In this exercise, the effective hole mass of 13 crystals that contain germanium is calculated one candidate at a time, using r2SCAN in VASP, until one comes within 0.1 mₑ of 1.9 mₑ.

The following table gives the minimum direct gap for each candidate, as found in earlier calculations.

```
candidate,minimum direct gap (eV)
Si3GeO8 (Pmmm),4.871
SiGe3O8 (C2),4.476
SiGe2 (Imma),0.617
ZnGe2O5 (P-1),2.913
SiGe11 (P3m1),0.452
Ge5Te4S (Cm),0.811
GeSnO4 (P-42_1m),1.778
Ge4SnTe5 (Cm),0.636
HfGeO3 (R3m),4.074
Ca3HfGeO7 (I4mm),4.064
SiGeO4 (P312),5.082
HfSiGe2Sn4O16 (Fmmm),2.127
GePbH2O4 (I-42d),4.528
```

In earlier results for crystals that contain germanium, crystals with a larger minimum direct gap have usually had a larger effective hole mass. The search makes use of this trend. First, SiGeO4 is calculated, giving an effective hole mass of 2.1 mₑ. Since the value is too high, we try GePbH2O4, whose minimum direct gap is smaller at 4.528 eV. The result is 1.9 mₑ. That is within the tolerance, so the search ends here after two runs.